We sought the pressure at which the volume per atom of AlGaBN3 (P3m1) reaches 9.08 Å³, within 0.01 Å³, using PET-MAD-S 1.6 calculations in UPET 0.3.1. Runs are available at 0, 1.5, 3 and 4.5 GPa and at no other settings.

At 0 GPa, the calculated value is 9.26 Å³. The current value is too high. As pressure lowers the volume per atom, the appropriate next setting is 3 GPa, and this yields 9.14 Å³. From the last two runs, a linear estimate puts the target at approximately 4.5 GPa. At 4.5 GPa, the closest available setting, the value is 9.08 Å³. This lies within the tolerance, and the search ends here.